To find which of 13 crystals of space group Amm2 has a lattice parameter c of 11.78 Å within 0.03 Å, I calculated the candidates one by one with Stillinger-Weber in LAMMPS. Each candidate's mean atomic mass is known in advance, as shown in the table below.

| candidate | mean atomic mass (u) |
|---|---|
| ZnCd3Te3Se | 108.05 |
| Cd4TeS3 | 84.18 |
| Cd3HgTeSeS2 | 101.06 |
| ZnHg3Se4 | 122.88 |
| Zn7HgTe2Se6 | 86.70 |
| ZnCd3Se4 | 89.81 |
| ZnCd3Te3S | 102.18 |
| ZnCd3S4 | 66.36 |
| Cd4SeS3 | 78.10 |
| Hg4TeSe2S | 140.00 |
| Zn4Te2SeS | 78.47 |
| Zn4Te3Se | 90.41 |
| ZnCd3Te4 | 114.13 |

Earlier results for crystals of space group Amm2 show that those with a higher mean atomic mass mostly have a larger lattice parameter c. I used this to guide the choice of the next candidate.

Starting with ZnHg3Se4, I obtain 12.00 Å. Because this is too high, I picked ZnCd3Te3Se next, with a lower mean atomic mass (108.05 u). The calculation yields 12.57 Å. This does not follow the rule of thumb: ZnCd3Te3Se lies further from the target. The mean atomic mass alone therefore does not decide the result, and I continued. Since the result exceeds the target, the next candidate has a lower mean atomic mass. I took ZnCd3S4 (66.36 u) and obtained 11.44 Å. A linear estimate from the last two points gives a mean atomic mass of about 78.90 u, so I chose Zn4Te2SeS, whose mean atomic mass of 78.47 u is the nearest among the remaining candidates. This gives 11.77 Å. That is within the tolerance of the target, and I stopped the search at this crystal.